The question is at which share of Se replaced by S the band gap of GeSe2 (Fdd2) reaches 1.58 eV. A tolerance of 0.05 eV is allowed. Calculations with LDA in CP2K answer it. All structures had been relaxed with PBEsol before this step. Only the following settings can be computed: 0, 25, 41.7, 75 and 100 %.

First run: at 75 %, the value is 1.80 eV.

This is too high. One run does not show which way to go. A second run at 41.7 % gives 1.55 eV.

This is close enough. The search is complete after two runs.

An interpolation between the runs puts exactly 1.58 eV at about 45.7 %.